Determination of the biaxial strain in the (0001) plane at which SiC2 (P-3m1) attains a specified maximum zone-centre phonon frequency without LO shift

The aim is to find the biaxial strain in the (0001) plane at which SiC2 (P-3m1) has a maximum zone-centre phonon frequency without LO shift of 1153 cm⁻¹, to within 1 cm⁻¹. Calculations were performed with PET-OMAD-S using UPET 0.3.1. The search is restricted to the computed settings, namely -1, -0.5, 0, +0.5 and +1 %.

The run at 0 %, the first of the series, gives 1148 cm⁻¹. The result lies below the target. To establish the direction, a second calculation is performed at +0.5 %, which yields 1146 cm⁻¹. A straight line through the last two runs reaches the target at about -1.25 %. The nearest available setting is -1 %, which gives 1153 cm⁻¹. The result is close enough to 1153 cm⁻¹, so no further runs are needed. The search took three runs.